Using PBE in GPAW, we look through 9 sheets that contain cadmium one by one for an ionisation energy of 5.69 eV, within 0.05 eV. The crystal structures were relaxed beforehand with PBEsol.

Earlier calculations provide the band gap for every candidate, shown here.

```
candidate,band gap (eV)
MgCdCl4,4.4
MnCdBr2Cl2,1.9
MgCdBr4,3.7
CdBiSe2Cl,0.8
MnCdCl4,1.9
MnCdBr3Cl,1.7
CdBiS2Cl,1.3
CdBiClO2,3.2
MnCdBr4,1.6
```

The choice is guided by earlier results for sheets that contain cadmium, in which candidates with a larger band gap mostly have a higher ionisation energy. We start with MgCdBr4, which gives 7.19 eV. Too high, then, so we look for a smaller band gap and pick CdBiS2Cl (1.3 eV). The result is 5.90 eV. The linear estimate from the last two results is a band gap of about 0.9 eV. The closest remaining candidate is CdBiSe2Cl, at 0.8 eV, which gives 5.66 eV. The result meets the target of 5.69 eV, so this is the crystal we wanted.